We look among 13 crystals that contain nitrogen for a Young's modulus of 274.7 GPa, within 10.0 GPa. The Young's modulus is computed for a single candidate at a time, using MACE-MPA-0 in MACE. Earlier calculations give the volume per atom of each candidate. The table lists them.

| candidate | volume per atom (Å³) |
|---|---|
| TaNb5N6 (P-6m2) | 10.860 |
| GaIn5As5N (Cm) | 25.987 |
| TiWN (P3m1) | 11.997 |
| Ti4Nb2CN5 (P-3m1) | 10.035 |
| Zr4Nb2CN5 (P-3m1) | 11.798 |
| Zr2CN4 (P-3m1) | 12.816 |
| ZrHf3N4 (Pm-3m) | 11.792 |
| Ta2MoN3 (P-6) | 10.955 |
| TaV2N3 (Cm) | 9.543 |
| NbCrCN (P4/mmm) | 9.972 |
| GaInB2N4 (P2/m) | 11.686 |
| Ga4InN5 (I-4) | 12.412 |
| YScC3N6 (Cm) | 12.224 |

A rule of thumb guides the next pick. In earlier results for crystals that contain nitrogen, those with a larger volume per atom mostly have a lower Young's modulus.

1. The search begins with Ta2MoN3. The calculation gives 190.6 GPa.
2. To bring the value up, we need a smaller volume per atom. TaV2N3 has 9.543 Å³ and gives 305.7 GPa.
3. Draw a straight line through the last two points. It reaches the target at a volume per atom of roughly 9.923 Å³. NbCrCN, at 9.972 Å³, is the closest match left. It gives 275.6 GPa.

So the search has found its crystal. It took three runs.